We look for the pressure at which AlB7N8 (Cm) has a minimum direct gap of 3.67 eV (to within 0.01 eV), using HSE06@PBE in GPAW. The crystal structures were relaxed beforehand with r2SCAN+D3(BJ). Runs can be performed at 0, 1, 2 and 4 GPa, but not at any intermediate setting.

At 4 GPa, the first result is 3.57 eV. The first run used an end setting of the range and gave a value that is too low, so only settings on one side remain. We therefore continue with 2 GPa, which gives 3.62 eV. By a linear estimate the target lies near 0.0 GPa. The nearest setting we can use is 0 GPa, which gives 3.74 eV. A straight line through the last two runs reaches the target at about 1.2 GPa. The nearest available setting, 1 GPa, gives 3.67 eV. This matches the target of 3.67 eV within the tolerance, so the search ends.